Target formation energy for Li3TlTe3 (Pm-3m): search over share of Te replaced by Se

Calculations with PBEsol in VASP 6.6.1 are used to determine the share of Te replaced by Se at which the formation energy of Li3TlTe3 (Pm-3m) equals -0.61 eV/atom, within 0.01 eV/atom. Calculations are available only at the following settings: 0, 33.3, 66.7 and 100 %.

The first run, at 100 %, gives -0.70 eV/atom. The first run used the extreme setting at one end of the available range, and its value was already too low. Only settings on one side of it could therefore raise the value, and the next run used 66.7 %, which gave -0.61 eV/atom. This is within the tolerance, and the search was stopped after two runs.